Goal: find, among 15 crystals that contain lead, one with an effective hole mass of 0.957 mₑ (±0.030 mₑ). Each candidate is calculated in turn with r2SCAN in the unnamed code. Previous calculations provide the minimum direct gap for each candidate, listed below.

```
candidate            minimum direct gap (eV)
MgSn2Pb3Te6 (C2/m)                      0.82
SrPbO2 (P-3m1)                          1.23
ScTaPb2O6 (I4/m)                        2.91
Zn3PbTe4 (P6_3mc)                       1.46
ZrTi2Pb3O9 (P4/mmm)                     1.96
Pb4TeSe2S (P3m1)                        1.36
PbF2 (Pnma)                             5.01
MgPbS2 (I4/mcm)                         0.34
InPbAsSe (R3m)                          1.00
Cd4PbS5 (C2/m)                          1.95
TiSnPb2O6 (R3m)                         3.14
TaAlPb2O6 (Pmm2)                        2.06
MgPb2TeO6 (Fm-3m)                       3.45
Pb4Se3S (P-6m2)                         1.46
HfTi2Pb3O9 (P4/mmm)                     1.95
```

Going by past results for crystals that contain lead, those with a larger minimum direct gap mostly show a larger effective hole mass, and the candidate is chosen accordingly. The first candidate is Zn3PbTe4, with an effective hole mass of 0.577 mₑ. Too low. A larger minimum direct gap should help, so the next candidate is ScTaPb2O6, with a minimum direct gap of 2.91 eV. It gives 0.753 mₑ. Joining the last two results by a straight line, the target falls at a minimum direct gap of about 4.59 eV. Next is PbF2, at 5.01 eV: 1.766 mₑ. A linear estimate from the last two points gives a minimum direct gap of about 3.33 eV. MgPb2TeO6 (3.45 eV) is nearest and gives 0.966 mₑ. 0.966 mₑ for MgPb2TeO6 is close enough to 0.957 mₑ. That took four runs.